This section finds the thickness of a film with (001) faces at which the density of states near the Fermi level of AlCo (P2_13) comes to 1.19 states/eV per atom, within 0.02 states/eV per atom, using calculations with PBEsol in GPAW. Calculations are available only at 6.8, 9.1, 11.4 and 13.6 Å.

Starting at 13.6 Å, the result is 1.06 states/eV per atom. At the first setting, which lies at the edge of the range, the value was too low. The search continues on the only side left, with 11.4 Å, and the result is 1.12 states/eV per atom. The last step helped but fell short, so 9.1 Å, further on, comes next. It yields 1.19 states/eV per atom. The result is within the tolerance, and with that the search is complete after three runs.

The table below lists all of these runs in the order in which they were made.

| thickness (Å) | DOS within 0.2 eV of the Fermi level (states/eV per atom) |
|---|---|
| 13.6 | 1.06 |
| 11.4 | 1.12 |
| 9.1 | 1.19 |